The task is to find, among 12 crystals that contain aluminium, a crystal whose volume per atom is 15.940 Å³ to within 0.700 Å³. I run PET-OMat-S calculations in UPET for one candidate after another.

The table below gives the mean atomic mass of each candidate, which is known in advance.

| candidate | mean atomic mass (u) |
|---|---|
| Li2TiAl (Heusler) | 22.2 |
| YAl8Ru4 (I4/mmm) | 54.5 |
| AlGa2SbAs2 (I-4m2) | 73.0 |
| ScAl2InN4 (P3m1) | 33.7 |
| BaAl2SnO6 (P4/mmm) | 40.6 |
| Al2Ga3P5 (Imm2) | 41.8 |
| Al3InPd2 (Fmm2) | 68.1 |
| Al3Ga4Sb7 (R3m) | 86.6 |
| LaLuAl2O6 (R32) | 46.4 |
| AlCoAg2 (P3m1) | 75.4 |
| Al5FeCu4 (C2/m) | 44.5 |
| Al3BiSbP (P3m1) | 73.8 |

I choose the next candidate using a trend from earlier results: in crystals that contain aluminium, a higher mean atomic mass mostly comes with a larger volume per atom.

For BaAl2SnO6, the first crystal I calculate, the result is 11.148 Å³.

The value falls short of the target, so I move to YAl8Ru4, whose mean atomic mass of 54.5 u is higher. The calculation gives 15.982 Å³.

So this is the crystal the search was after, and I stop here.